The aim is to find, among 10 crystals that contain sodium, one with a band gap of 2.86 eV ± 0.20 eV. Candidates are calculated one by one with LDA in VASP. Relaxation of the structures was done earlier with PBE, not with the method used here.

The table below gives the known mean atomic mass for each candidate.

```
candidate  structure  mean atomic mass (u)
NaLiNb2O6        R32                    31
Ba2NaReO6      Fm-3m                    58
NaAgBrCl         R3m                    62
NaMnAsO4        Pnma                    31
Na3Bi2PS6      P-3m1                    59
Na4ZrCO6          C2                    24
NaYO2           R-3m                    36
NaLi3F4        Pm-3m                    15
NaLiI6O16        P-4                    44
NaSr2CBr        P4mm                    58
```

Earlier data on crystals that contain sodium show a trend. A higher mean atomic mass mostly comes with a smaller band gap.

The search begins with Na3Bi2PS6. The calculated band gap is 0.15 eV. The result falls short of the target. We move to NaYO2, with a lower mean atomic mass of 36 u, and get 4.11 eV. Linear estimate: a mean atomic mass of about 43 u. Nearest candidate left: NaLiI6O16, with 44 u. Result: 2.99 eV. This meets the target of 2.86 eV. The search ends here.